The question addressed is which biaxial strain in the (100) plane gives HfWO5 (Pmn2_1) a band gap of 1.06 eV to within 0.01 eV. The answer comes from a series of PBE calculations in VASP 6.6.1. Runs are possible only at the following settings: -1, 0, +1 and +2 %.

The search begins at +1 %, where the calculation gives 1.02 eV. Because the result is too low and one run cannot tell which way to go, +2 % is tried as a second setting, giving 1.06 eV. The value is close enough to the target, and the workflow ends the search at this point.